The aim is to find the biaxial strain in the (001) plane that brings the band gap of LiF (rock salt) to 10.98 eV, within 0.01 eV. Each run is an HSE06@PBE calculation in GPAW. The crystal structures had been relaxed with PBE before these calculations. For reference, the available settings are -0.5, 0, +0.5 and +1 %, and no others.

At 0 %, the first calculation yields 11.04 eV. The value is above the target, and a single run cannot tell the direction, so we try +1 % next. The result is 10.91 eV. A straight line through the last two runs reaches the target at about +0.46 %. The nearest available setting is +0.5 %, which gives 10.98 eV. This falls within the tolerance, so the search is complete.